Among crystals that contain cadmium, a crystal with the wanted minimum direct gap

We search 10 crystals that contain cadmium for a minimum direct gap of 2.0 eV, within 0.1 eV, and calculate the minimum direct gap for one candidate at a time with PBE0@PBE in GPAW. Before these calculations, we relax the crystal structures with PBEsol.

The table below lists the known mean atomic mass of each candidate.

```
candidate  structure  mean atomic mass (u)
MgCd2S3         Imm2                    58
BeCd2S3         P3m1                    55
Mg2ZnCdO4       P3m1                    36
MgCdSn2O4         Pm                    55
CdPdF6           R-3                    42
CdGePbTe4        I-4                   129
Al2CdSe4         I-4                    69
CaCd2P2        P-3m1                    65
ZnCd3Te4       P-43m                   114
Cd2HgSeS2      I-4m2                    95
```

Among crystals that contain cadmium, a higher mean atomic mass mostly goes with a smaller minimum direct gap, according to earlier results. This guides which candidate I pick next. The first candidate is Al2CdSe4, and its minimum direct gap is 3.7 eV. With the result above the target, we turn to a higher mean atomic mass. The candidate CdGePbTe4 has a mean atomic mass of 129 u and gives 2.0 eV. The result falls within the tolerance, so this is the crystal the search is after.